Using VASP 6.6.1 with PBE0, we searched for the share of Ga replaced by Al that brought the band gap of GaSb (zinc blende) to 2.217 eV, within a tolerance of 0.200 eV. All calculations used structures previously relaxed with PBE. Only the settings 0, 25, 50, 75 and 100 % were available for the calculations.

We started at 0 % and obtained 1.260 eV. Since the opening run at an outermost setting fell short of the target, the search continued on the one remaining side, with 25 %, which yielded 1.606 eV. A straight line through the last two runs reached the target at about 69 %. The nearest available setting, 75 %, gave 1.829 eV. Continuing in the same direction beyond the last setting, a run at 100 % gave 2.587 eV. Although the target of 2.217 eV lay between the results for the neighbouring settings 75 % and 100 %, neither was within the tolerance, and the search therefore found no suitable setting. The best result was 2.587 eV, for 100 %. Interpolating linearly between the two gave an estimate of about 88 %.

All runs described above are listed below in the order in which they were carried out.

| share replaced (%) | band gap (eV) |
|---|---|
| 0 | 1.260 |
| 25 | 1.606 |
| 75 | 1.829 |
| 100 | 2.587 |